This section searches 10 crystals that contain iodine for a formation energy of −0.805 eV/atom, with a tolerance of 0.030 eV/atom. The calculations use rev-vdW-DF2 in VASP 6.6.1 and proceed candidate by candidate. The following table gives the volume per atom of the candidates. The values come from earlier calculations.

```
candidate          volume per atom (Å³)
Al2PI (P-6m2)                    27.031
HgPI2N (Amm2)                    31.472
TlI (zinc blende)                59.906
SbSI (Pnma)                      29.657
In2ICl (Amm2)                    33.684
ZrI4 (P2/c)                      40.389
Sn2PI (Pmc2_1)                   31.194
CoPI (Pca2_1)                    21.347
SnPbI2Br2 (R3m)                  38.067
Ge3SnI8 (P-6m2)                  39.527
```

Among crystals that contain iodine, a larger volume per atom has in earlier results mostly gone together with a lower formation energy. The search draws on this tendency.

For ZrI4, the first candidate, the calculation yields −1.276 eV/atom. The next candidate, SbSI, has a smaller volume per atom of 29.657 Å³, since the last result was too low. It gives −0.552 eV/atom. By a linear estimate from the last two results, the target corresponds to a volume per atom near 33.407 Å³. The closest remaining candidate is In2ICl (33.684 Å³), which yields −0.809 eV/atom. This meets the target of −0.805 eV/atom within the tolerance. The crystal sought has been found after three runs.